# Tuning the volume per atom of NbV3Se8 (C2/m) by share of V replaced by Ta

The aim here is to find the share of V replaced by Ta at which NbV3Se8 (C2/m) has a volume per atom of 22.741 Å³, to within 0.100 Å³. The runs were done with PET-OMat-S in UPET 0.3.1. Bear in mind that we can only look at 0, 33.3, 66.7 and 100 %, since those are the settings for which runs can be done here.

The first run, at 66.7 %, gives 22.225 Å³. The result lies below the target. To learn which way to move, a second run was made at 33.3 %, and it gives 21.388 Å³.

From the last two runs, a linear estimate places the target at about 87 %. At 100 %, the closest available setting, the result is 22.771 Å³. That meets the target within the tolerance, which ends the search after three runs.

The table below lists every run described above, in the order in which they were made.

| share replaced (%) | volume per atom (Å³) |
|---|---|
| 66.7 | 22.225 |
| 33.3 | 21.388 |
| 100 | 22.771 |